Finding the pressure at which LaTe (rock salt) has a desired lattice parameter a

This study addressed the pressure required for a lattice parameter a of 6.357 Å in LaTe (rock salt), within 0.006 Å. The lattice parameter a was calculated with PBEsol using SIESTA 5.4.2. Only the settings 0, 1.5, 3 and 4.5 GPa were available for the calculations.

A first calculation was performed at 0 GPa and yielded 6.407 Å. It is known that pressure usually shortens the lattice parameters. As the current value was too high, 3 GPa was tried next and yielded 6.317 Å. A linear estimate from the last two runs placed the target near 1.7 GPa. The run at 1.5 GPa, the closest available setting, yielded 6.359 Å. This met the target of 6.357 Å within the tolerance, completing the search after three runs.